Here we want to know what share of Hf replaced by Zr brings the lattice parameter b of HfO2 (Pca2_1) to 5.101 Å, within a tolerance of 0.004 Å. Each step is a calculation with MACE-MPA-0 using MACE. In this tutorial, the only settings we can run are 0, 25, 50, 75 and 100 %.

As a first run, we take 100 %. This gives 5.135 Å. At this point the search has one direction open: the first run used an end setting and its value was too high. So 50 % is next, and it gives 5.099 Å. This result is close enough to the target of 5.101 Å, and the search stops here after two runs.